The question here: at what strain along [1-100] under uniaxial stress does the minimum direct gap of Sc2Ge2Te5 (P-3m1) reach 1.501 eV, within 0.006 eV? We answer it with B3LYP calculations in VASP 6.6.1. For the structures, we relied on a prior relaxation with rev-vdW-DF2. Calculations can be done at -4.5, -3, -1.5 and 0 % and at no other settings.

At 0 %, the first result is 1.536 eV.

We started at the edge of the range and landed too high. From here the search can only go one way, so we try -1.5 %. This gives 1.501 eV.

That meets the target, so we stop after two runs.